## Crystals that contain strontium: a search by band gap

Among 9 crystals that contain strontium, which one has a band gap of 2.2 eV, within 0.1 eV? I find out with r2SCAN calculations in the unnamed code, one crystal at a time.

From earlier calculations I already know the mean nearest-neighbour distance of every candidate:

| candidate | mean nearest-neighbour distance (Å) |
|---|---|
| RbKBa3Sr3 (Pm) | 4.420 |
| Sr2CaGa3Si3H3 (R3) | 2.087 |
| Sr2TiSnO6 (I4/m) | 2.099 |
| Ba2Sr2RuMoO8 (Amm2) | 2.161 |
| SrTiO3 (P4mm) | 2.080 |
| SrCaHf2O6 (Fm-3m) | 2.220 |
| SrZn2AsP (P4mm) | 2.568 |
| Sr3Zr2RuO9 (P4/mmm) | 2.185 |
| RbKBaSr5 (Amm2) | 4.362 |

Earlier results for crystals that contain strontium show that those with a larger mean nearest-neighbour distance mostly have a smaller band gap. I use this to choose the next candidate. I start with Sr3Zr2RuO9. The calculation gives 0.0 eV. Too low. The next candidate should have a smaller mean nearest-neighbour distance, so I pick SrTiO3 (2.080 Å), which gives 2.3 eV. That fits 2.2 eV within the tolerance, and the search ends after two runs.